Target: a volume per atom of 19.35 Å³, within 0.60 Å³. Candidates: 14 crystals that contain hydrogen. Each is calculated in turn with MACE-MPA-0+D3(BJ) in MACE.

The candidates and their known mean atomic masses are as follows.

```
candidate,structure,mean atomic mass (u)
BaH2,rutile,46
CsCuH2O2,C2,38
MgH2O2,P-3m1,12
Cd3H4O5,P-3m1,35
LiH3CO3,Pna2_1,9
LiH3CS3,Pna2_1,15
AlHO2,Pnnm,15
CdH2O2,P-3m1,29
Zn3H4O5,P-3m1,23
K4NiPtH4,P4/mmm,41
Na2GaH4ClO4,P4/nmm,18
LiH,rock salt,4
NaH2ClO,Cmcm,15
K2ZnH2Br2,P4/mmm,44
```

For crystals that contain hydrogen, earlier results link the mean atomic mass to the volume per atom. A higher mean atomic mass mostly means a larger volume per atom. Candidates are chosen accordingly.

K2ZnH2Br2 is calculated first. It gives 22.52 Å³. The last result is too high. A crystal with a lower mean atomic mass is next. This is CsCuH2O2, with a mean atomic mass of 38 u. It gives 18.19 Å³. A linear estimate from the last two results gives a mean atomic mass of about 40 u. The closest remaining candidate is K4NiPtH4, with 41 u. Its result is 19.61 Å³. The condition is fulfilled by this crystal. No further candidates are examined.